The search concerned 8 crystals of two elements. An elastic constant C33 of 572.88 GPa, with a tolerance of 20.00 GPa, was to be found, and the candidates were calculated one at a time at the vdW-DF-C09 level with SIESTA 5.4.2.

For each candidate, the formation energy was determined in earlier calculations. These values are listed in the following table.

```
candidate  structure  formation energy (eV/atom)
NaN3            R-3m                       -0.40
Mg3P2          P-3m1                       -0.66
Ge3C            P3m1                        0.60
PtSe2      CdI2 type                       -0.30
In2Te5          I4/m                       -0.19
PdPb2         I4/mmm                       -0.14
RhW          WC type                       -0.08
RuW          WC type                        0.09
```

Since, for crystals of two elements, a higher formation energy has mostly been accompanied by a higher elastic constant C33 in earlier results, candidates are chosen with this in view. The search was started with NaN3. Its elastic constant C33 was found to be 105.02 GPa. Since the last result was too low, a candidate with a higher formation energy was taken. For RuW (0.09 eV/atom), 628.85 GPa was obtained. A linear estimate from the last two results indicated a formation energy of about 0.04 eV/atom. The nearest remaining candidate, RhW (-0.08 eV/atom), yielded 584.21 GPa. This crystal is therefore the one that was sought, and the search is ended.